## Locating the biaxial strain in the (0001) plane at which TiPt2Se6 (P-3m1) reaches a target mean nearest-neighbour distance

Calculations with PBE+D3(BJ) in VASP determine the biaxial strain in the (0001) plane at which TiPt2Se6 (P-3m1) has a mean nearest-neighbour distance of 2.517 Å, to within 0.002 Å. Runs are available only at -2.4, -1.2, 0, +1.2 and +2.4 %.

Run 1 at 0 % yields 2.534 Å. The result so far is too high, and stretching a crystal usually moves its atoms apart. This points to -2.4 %, which gives 2.517 Å. The result lies within tolerance. Total: two runs.